**Finding a crystal with a set band gap among films with (100) faces**

Goal: find among 9 films with (100) faces a crystal whose band gap is 1.12 eV, within 0.04 eV. Each candidate was calculated separately with PBEsol in VASP.

From earlier calculations we had the following values of mean nearest-neighbour distance for the candidates.

```json
[
  {"candidate": "LaAgSb2(100)", "crystal structure": "P4/nmm", "film": "6.6 Å", "mean nearest-neighbour distance (Å)": 2.94},
  {"candidate": "HfSnO4(100)", "crystal structure": "Cmmm", "film": "10.2 Å", "mean nearest-neighbour distance (Å)": 2.02},
  {"candidate": "Ga5SbAs2P2(100)", "crystal structure": "I-4m2", "film": "8.0 Å", "mean nearest-neighbour distance (Å)": 2.41},
  {"candidate": "TiNiGe2(100)", "crystal structure": "Pmn2_1", "film": "3.9 Å", "mean nearest-neighbour distance (Å)": 2.44},
  {"candidate": "TiAsTe(100)", "crystal structure": "Immm", "film": "3.5 Å", "mean nearest-neighbour distance (Å)": 2.53},
  {"candidate": "AlInAsP(100)", "crystal structure": "Pmn2_1", "film": "6.1 Å", "mean nearest-neighbour distance (Å)": 2.42},
  {"candidate": "Mn2CoNiP2(100)", "crystal structure": "Pmn2_1", "film": "5.1 Å", "mean nearest-neighbour distance (Å)": 2.22},
  {"candidate": "Ga2InAs2P(100)", "crystal structure": "I-4m2", "film": "8.1 Å", "mean nearest-neighbour distance (Å)": 2.43},
  {"candidate": "Ag2GeS3(100)", "crystal structure": "Cmc2_1", "film": "17.5 Å", "mean nearest-neighbour distance (Å)": 2.30}
]
```

Among films with (100) faces, a larger mean nearest-neighbour distance had mostly gone with a smaller band gap in earlier results, and we chose candidates accordingly.

1. A first calculation for Mn2CoNiP2(100) gave 0.00 eV.
2. This was too low, so a crystal with a smaller mean nearest-neighbour distance came next: HfSnO4(100), whose mean nearest-neighbour distance is 2.02 Å. It gave 1.12 eV.

That matched the target of 1.12 eV, and no further crystals were checked.